Target: a band gap of 0.831 eV, within 0.100 eV. Candidates: 12 crystals of space group Cm. Each is calculated in turn with PBEsol in Quantum ESPRESSO 7.5. The table lists the mean atomic mass of all candidates, known beforehand.

| candidate | mean atomic mass (u) |
|---|---|
| Mg2Al3InO8 | 26.6 |
| Ta3NbC5 | 77.3 |
| Ga6SbAs2P3 | 65.2 |
| Zn10TeSe8S | 72.3 |
| Mg3ZnCd2Te6 | 94.1 |
| Hg3PbTe2Se2 | 152.8 |
| Ta2NbN3 | 82.8 |
| Mg4Te3S | 64.0 |
| Ga2InAsP2 | 65.2 |
| CoNiRu | 72.9 |
| YSc3Ga2N6 | 37.3 |
| ScZn2Al3O8 | 27.5 |

For crystals of space group Cm, earlier results indicate that the band gap is mostly smaller where the mean atomic mass is higher. The search uses this to decide which candidate to try. The search starts with CoNiRu. The result is 0.000 eV. The result is below the target. YSc3Ga2N6 has a lower mean atomic mass (37.3 u) and is tried next. It gives 1.958 eV. The last two results, joined by a straight line, point to a mean atomic mass of about 57.8 u. Mg4Te3S, at 64.0 u, is the closest left. It gives 1.805 eV. This is too high. The next candidate is Zn10TeSe8S, whose mean atomic mass is higher, at 72.3 u. It gives 0.897 eV. This is the crystal searched for. The search ends.